Among 15 films that contain aluminium, a crystal with an electron affinity of 2.80 eV, within 0.10 eV, is sought. Calculations with WC in SIESTA are carried out for one candidate after another. The crystal structures had been relaxed with PBEsol before these calculations. Values of the band gap from earlier calculations are given below for all candidates.

| candidate | crystal structure | film | band gap (eV) |
|---|---|---|---|
| Ga3AlAs4(11-20) | P3m1 | 8.0 Å | 1.45 |
| Al2Ga2GeO8(001) | C2/m | 15.2 Å | 1.36 |
| Al2SbP(11-20) | P3m1 | 8.2 Å | 1.23 |
| AlIn2As3(010) | Imm2 | 6.3 Å | 0.43 |
| AlCuO2(11-20) | P6_3/mmc | 5.7 Å | 1.66 |
| AlB2N3(100) | I-4m2 | 5.4 Å | 1.94 |
| AlGa4AsP4(11-20) | R3m | 7.8 Å | 1.13 |
| GaAlAs2(11-20) | P3m1 | 8.0 Å | 1.46 |
| Y2ScAlO6(11-20) | P-6m2 | 5.3 Å | 3.17 |
| Al4GaAs2P3(11-20) | R3m | 3.9 Å | 2.00 |
| AlInO3(11-20) | R3m | 4.9 Å | 1.18 |
| Al5GaN6(10-10) | P31m | 14.1 Å | 3.04 |
| ScAlN2(11-20) | P3m1 | 5.0 Å | 1.84 |
| AlGaPN(11-20) | P3m1 | 5.2 Å | 1.05 |
| Al3Ga2InAs6(010) | Cm | 18.3 Å | 0.88 |

The choice was guided by earlier results for films that contain aluminium, in which the electron affinity is mostly smaller where the band gap is larger. For the first candidate, Ga3AlAs4(11-20), a value of 3.79 eV is found. A crystal with a larger band gap is required, as the last value is too high. Al4GaAs2P3(11-20), whose band gap is 2.00 eV, yields 3.67 eV. Since the value is too high, a candidate with a larger band gap is chosen. Al5GaN6(10-10) (3.04 eV) gives 2.83 eV. The search ends with Al5GaN6(10-10), which gives 2.83 eV. Three runs were needed.